Finding the biaxial strain in the (001) plane that gives Cs2GaFeS4 (C2) a set strain normal to the plane

At which biaxial strain in the (001) plane does the strain normal to the plane of Cs2GaFeS4 (C2) come to −0.87 %, within 0.10 %? We find out with LDA in VASP 6.6.1. The runs exist for -3, -1.5, +1.5 and +3 %, and for no other settings.

The first run, at +3 %, gives −1.12 %. Physics points the way here: a crystal that is stretched in a plane usually gets thinner across it. With the value too low, we pick +1.5 %. The result is −0.58 %. The search ends without a match. Results for +1.5 % and +3 % bracket the target of −0.87 %, but both miss the tolerance. We report +3 % as the closest, at −1.12 %. Linear interpolation puts the target near +2.3 %.